We screen 8 crystals that contain silicon for an effective hole mass of 1.8 mₑ, allowing 0.1 mₑ, with sequential optB88-vdW calculations in VASP. A preceding relaxation with PBE provides the crystal structures used here. We list the band gap of all candidates, taken from earlier calculations, in the table below.

```
candidate         band gap (eV)
HfSiO4 (I4_1md)            3.24
MgSiO3 (C2/m)              4.55
Ti2Pt2SiGe (R3m)           0.89
SnSiO4 (I4_1md)            2.19
ZrSiC2 (P6_3mc)            0.89
SiGe (R3m)                 0.53
SiGePbO6 (P2)              1.44
ZrSi3O8 (P-4m2)            3.52
```

Earlier results for crystals that contain silicon show that those with a larger band gap mostly have a larger effective hole mass, and this guides the choice of candidates.

1. Ti2Pt2SiGe comes first, with a calculated effective hole mass of 0.7 mₑ.
2. The value falls short of the target. We therefore choose SnSiO4, whose band gap is larger at 2.19 eV, and obtain 1.5 mₑ.
3. To bring the value up, we move to HfSiO4, which has a larger band gap (3.24 eV). Its result is 1.8 mₑ.

This crystal fulfils the criterion, which concludes the search.